### Which biaxial strain in the (010) plane gives Na6ZnSn2 (C2/m) the desired density

The goal is a density of 2.75 g/cm³ for Na6ZnSn2 (C2/m), within 0.01 g/cm³. We vary the biaxial strain in the (010) plane and calculate with PET-OMat-S in UPET. Calculations are available only at 0, +1.2, +2.4 and +3.6 %.

Run one uses 0 % and gives 2.80 g/cm³. The current result is too high. It is known that stretching a crystal usually lowers its density. The search therefore moves to +2.4 %, which gives 2.70 g/cm³.

A linear estimate from the last two runs gives about +1.2 %. We run at +1.2 %, the closest setting, and obtain 2.75 g/cm³. It matches the target of 2.75 g/cm³ within the tolerance. No further runs are needed.